The question is at which strain along [110] under uniaxial stress the mean nearest-neighbour distance of SiC (zinc blende) reaches 1.8938 Å, within 0.0008 Å. I answered it with MACE-MPA-0 calculations in MACE 0.3.16. Calculations can only be done at -2.4, -1.6, -0.8 and 0 %.

Starting at 0 %, the result is 1.8994 Å. So far the value is too high. The next setting follows from the fact that stretching a crystal usually moves its atoms apart, which points to −1.6 %. Its result is 1.8883 Å. From the last two runs, a linear estimate lands at about −0.81 %. At −0.8 %, the closest setting available, the result is 1.8938 Å. The value is acceptably close to 1.8938 Å, so no further runs are needed.